We seek the share of Ga replaced by In at which the mean nearest-neighbour distance of GaP (wurtzite) reaches 2.4021 Å within 0.0070 Å, using calculations with PBE in VASP. The accessible settings are limited to 0, 33.3, 50, 83.3 and 100 %.

We start at 100 %, which gives 2.5775 Å. The first run, at the limit of the available settings, gave too high a value. Only the settings on one side are left, and 83.3 % is tried next: 2.4980 Å. A straight line through the last two runs reaches the target at about 63 %. The nearest available setting, 50 %, gives 2.4309 Å.

A linear estimate from the last two runs puts the target at about 36 %. The nearest setting available is 33.3 %, which gives 2.4151 Å. Since the last step fell short, the run at 0 %, further in the same direction, follows and gives 2.3803 Å. Between the neighbouring settings 0 % and 33.3 % the result passes the target of 2.4021 Å, yet neither run is within tolerance. The nearest result is 2.4151 Å, from 33.3 %. Interpolating linearly gives about 21 % for the target.